We look for an electron affinity of 3.82 eV, within 0.10 eV, among 11 films with (100) faces. Each candidate is calculated in turn with r2SCAN in GPAW 26.7.0. The table below collects the band gap for every candidate, as found in earlier calculations.

| candidate | crystal structure | film | band gap (eV) |
|---|---|---|---|
| SiC(100) | Pmma | 9.0 Å | 0.359 |
| AlGa4Sb5(100) | Imm2 | 8.8 Å | 0.920 |
| B3P2N(100) | Imm2 | 6.0 Å | 1.247 |
| Sr2HfSnO6(100) | I4/m | 5.7 Å | 3.552 |
| PbHBrO(100) | Pnma | 7.3 Å | 3.308 |
| Na2TeO3(100) | Pma2 | 5.3 Å | 3.149 |
| CdPb2S3(100) | Immm | 4.0 Å | 2.218 |
| SnO2(100) | Pbcn | 4.7 Å | 1.878 |
| ZnSn2O3(100) | C2/m | 8.9 Å | 2.201 |
| Ge(100) | P4_32_12 | 11.9 Å, H-capped | 1.323 |
| AlGa2Sb3(100) | Imm2 | 8.7 Å | 0.946 |

In previous results for films with (100) faces, the electron affinity is mostly smaller when the band gap is larger. That trend guides which candidate to try.

1. For Sr2HfSnO6(100), the first candidate, the result is 2.08 eV.
2. The value falls short, so the next choice is CdPb2S3(100), with a smaller band gap of 2.218 eV. It comes out at 2.87 eV.
3. A straight line through the last two results puts the target at a band gap of about 0.614 eV. Of the crystals left, SiC(100) comes nearest, at 0.359 eV, and gives 4.06 eV.
4. From the last two results, a straight line meets the target at a band gap of roughly 0.734 eV. Among those left, AlGa4Sb5(100) is nearest with 0.920 eV, and its result is 3.93 eV.
5. Through the last two results a straight line suggests a band gap near 1.395 eV. Ge(100), at 1.323 eV, is the nearest of the remaining candidates and gives 3.76 eV.

Since this lies within the tolerance, the search ends with this crystal.